At which pressure does the mean nearest-neighbour distance of ZnHgSeS (P3m1) come to 2.4167 Å, within 0.0009 Å? The search answers this with r2SCAN calculations in VASP. Calculations are available only at 0, 0.5, 1 and 1.5 GPa.

The starting point is 0 GPa. There the value is 2.4220 Å. A result that is too high calls for a change of setting. The change is chosen because pressure usually brings the atoms closer together. 1 GPa is taken next. It yields 2.4103 Å.

A linear estimate gives about 0.45 GPa. The run is made at 0.5 GPa, as close as the settings allow. The result is 2.4161 Å. This is within the tolerance. The search ends here.